This section determines, by PBEsol calculations in VASP 6.6.1, the biaxial strain in the (001) plane that brings the band gap of BaAg2GeS4 (I-42m) to 0.301 eV within 0.010 eV. Calculations are available only at the following settings: 0, +1, +2 and +3 %.

A first calculation at 0 % returns 0.504 eV. An extreme setting was used first and gave a value above the target. The search is thus confined to the settings on the opposite side, of which +1 % is taken next. It yields 0.397 eV. A straight line through the two most recent runs puts the target at roughly +1.9 %. The next run uses +2 %, the closest possible setting, and yields 0.306 eV. The tolerance is met, and no further runs are needed. The search took three runs.

A complete record of the runs, in the order carried out, is given below.

```
strain (%),band gap (eV)
0,0.504
1,0.397
2,0.306
```